We want to find, among 12 crystals that contain yttrium, one with a formation energy of -2.4576 eV/atom, give or take 0.1000 eV/atom. Candidates are calculated one after another with PBEsol in VASP 6.6.1. For every candidate, the mean atomic mass is known in advance and is listed below.

| candidate | structure | mean atomic mass (u) |
|---|---|---|
| YSc6N7 | R-3m | 32.6 |
| YFeO3 | cubic perovskite | 38.5 |
| Y4SbAsS3 | P-6m2 | 72.1 |
| LiYO2 | P2_1/c | 32.0 |
| YAlSi2O7 | C2 | 25.8 |
| LuYO3 | P-3m1 | 62.4 |
| Y2AlGaPd8 | Cmmm | 93.8 |
| YScAl2O6 | Fm-3m | 28.4 |
| CsY2AsC | P4mm | 79.5 |
| YAlSe3 | P6_3/mmc | 70.6 |
| Y2AuO4 | I4/mmm | 62.7 |
| LuYAg6 | R-3m | 113.9 |

Previous results for crystals that contain yttrium point to a trend: a higher mean atomic mass mostly comes with a higher formation energy. The search follows this trend. We start with Y4SbAsS3, which gives -1.5986 eV/atom. Since the value is too high, a crystal with a lower mean atomic mass comes next. That is LuYO3, at 62.4 u, and it yields -3.7016 eV/atom. The linear estimate from the last two results is a mean atomic mass of about 68.1 u. The closest remaining candidate is YAlSe3, at 70.6 u, which gives -1.2352 eV/atom. From a straight line through the last two results, the mean atomic mass we want is about 66.5 u. The nearest remaining candidate is Y2AuO4 (62.7 u), giving -2.5101 eV/atom. This is the crystal in question, found after four runs.